### Locating the biaxial strain in the (001) plane that yields a desired band gap for CdSiGeSnO7 (P1)

We determine the biaxial strain in the (001) plane at which CdSiGeSnO7 (P1) attains a band gap of 2.27 eV to within 0.02 eV, using PBE in VASP 6.6.1. The accessible settings are restricted to -2, -1, 0, +1 and +2 %.

A first calculation at 0 % returns 2.10 eV. Too low, but a single point leaves the direction open, so a second run follows at +2 %. It yields 1.92 eV. A straight line through the last two runs reaches the target at about -1.9 %. The nearest available setting, -2 %, gives 2.26 eV. The result is close enough to the target of 2.27 eV, so no further runs are needed.

All runs described above are listed below in the order performed.

\begin{tabular}{lr}
\hline
strain (\%) & band gap (eV) \\
\hline
0 & 2.10 \\
2 & 1.92 \\
-2 & 2.26 \\
\hline
\end{tabular}